Finding the biaxial strain in the (0001) plane that gives Zn2PBr (R3m) a chosen density

For Zn2PBr (R3m), we want the biaxial strain in the (0001) plane that gives a density of 4.208 g/cm³ within 0.010 g/cm³. Calculations with PBE+D3(BJ) in VASP 6.6.1 settle this. Only the settings -1, 0, +1 and +2 % are available for runs.

We start at +2 % and obtain 4.179 g/cm³. The value so far is too low. Since stretching a crystal usually lowers its density, the next run uses 0 %, which gives 4.302 g/cm³. The runs at 0 % and +2 % bracket the target. A run at +1 %, between the two, gives 4.239 g/cm³. Neither +1 % nor +2 % gives a result within the tolerance, although the target of 4.208 g/cm³ lies between them and no setting lies between the two. Of these, +2 % is closest, with 4.179 g/cm³. Drawing a straight line between the two results, the target would be reached at about +1.5 %.